**Screening crystals of three elements by effective electron mass**

The effective electron mass should be 0.173 mₑ, within 0.030 mₑ. Candidates: 11 crystals of three elements, calculated in turn with mBJ in VASP. Structures were relaxed beforehand with HSE06. Earlier calculations give the band gap of each candidate:

```
candidate         band gap (eV)
Pb2TeSe (P4/mmm)            0.6
GeSnS4 (I-4)                3.2
RbNbO3 (R3m)                3.6
Mg3ZnSe4 (P-43m)            3.5
NbTlO4 (P2/c)               3.3
MgWN2 (P6_3/mmc)            1.3
KTlO (C2/m)                 2.2
GeCO4 (I-4)                 7.5
Ga2GeS (I-42d)              1.5
CaPb2O5 (C2/c)              1.6
AlAgTe2 (I-42d)             2.0
```

Earlier results for crystals of three elements show that those with a larger band gap mostly have a larger effective electron mass. This guides the choice of the next candidate.

The first candidate is RbNbO3. Its effective electron mass comes out as 1.711 mₑ.

To bring the value down, Pb2TeSe is chosen for its smaller band gap (0.6 eV). Result: 0.187 mₑ.

This crystal matches the target within the tolerance, which ends the search after two runs.